### Which pressure brings the minimum direct gap of AlGaIn2AsP3 (Pmm2) to its target value

Our aim was to locate the pressure at which AlGaIn2AsP3 (Pmm2) has a minimum direct gap of 0.86 eV, allowing a deviation of 0.01 eV, and we did this through a series of PBE calculations in CP2K 2026.2. Our runs are restricted to 0, 1, 2 and 3 GPa, which means any answer must come from among these points.

We began at 2 GPa and obtained 0.94 eV. The result lay too high. To learn which way to move, we ran a second calculation at 0 GPa, giving 0.77 eV. A straight line through the last two runs reaches the target at about 1.1 GPa. The nearest available setting is 1 GPa, and the run there gave 0.86 eV. This lies within the tolerance, so the search ended here after three runs.

The runs discussed in this report are summarised below, arranged in the order in which they were performed.

<table>
<tr><th>pressure (GPa)</th><th>minimum direct gap (eV)</th></tr>
<tr><td>2</td><td>0.94</td></tr>
<tr><td>0</td><td>0.77</td></tr>
<tr><td>1</td><td>0.86</td></tr>
</table>